For PdIrSiGe (Pm), the biaxial strain in the (100) plane is adjusted until the calculated mean nearest-neighbour distance lies within 0.0009 Å of 2.4250 Å. All runs use LDA in the unnamed plane-wave code. The set of permitted settings is restricted to -2.4, -1.2, 0, +1.2 and +2.4 %.

A first calculation at 0 % returns 2.4203 Å. Present result: too low. Relevant relation: stretching a crystal usually moves its atoms apart. Next setting: +2.4 %. Result at +2.4 %: 2.4302 Å.

The linear estimate based on the last two runs is +1.1 %. At +1.2 %, the nearest setting available, the result is 2.4247 Å. With this result the target of 2.4250 Å is reached within the tolerance, and the search stops.